Target: a density of 5.9 g/cm³, within 0.1 g/cm³, among 10 crystals with the zinc-blende structure. Calculations are BLYP+D4 in the unnamed plane-wave code, one candidate per run.

The mean atomic mass is already known for every candidate and is listed below.

| candidate | mean atomic mass (u) |
|---|---|
| ZnSe | 72.2 |
| CdTe | 120.0 |
| HgTe | 164.1 |
| BP | 20.9 |
| BAs | 42.9 |
| HgS | 116.3 |
| CuI | 95.2 |
| HgSe | 139.8 |
| GaP | 50.3 |
| CdS | 72.2 |

From what I have seen before for crystals with the zinc-blende structure, the mean atomic mass and the density tend to rise together. I pick candidates on that basis.

First run: BAs, with a density of 5.3 g/cm³. Below target. Next candidate: GaP, mean atomic mass 50.3 u, which is higher. It gives 4.2 g/cm³. I expected GaP to come closer, but it moved away. The mean atomic mass does not tell the whole story. To bring the value up I chose CuI, whose mean atomic mass of 95.2 u is higher. Its result is 5.8 g/cm³. Good enough: this crystal meets the target, and it took three runs.